Share of B replaced by Ga needed for a chosen density in BP (zinc blende)

Goal: find the share of B replaced by Ga that gives BP (zinc blende) a density of 2.968 g/cm³, to within 0.050 g/cm³. Each run is a PET-OMat-S calculation in UPET 0.3.1. The available settings are 0, 25, 50, 75 and 100 %. No other settings can be run.

The first run, at 50 %, gives 3.715 g/cm³. This is too high. One run does not show which way to go, so we try 75 %. It gives 3.911 g/cm³. Wrong direction. We switch to the other side, at 0 %, and obtain 2.955 g/cm³. This is within the tolerance, so the search ends.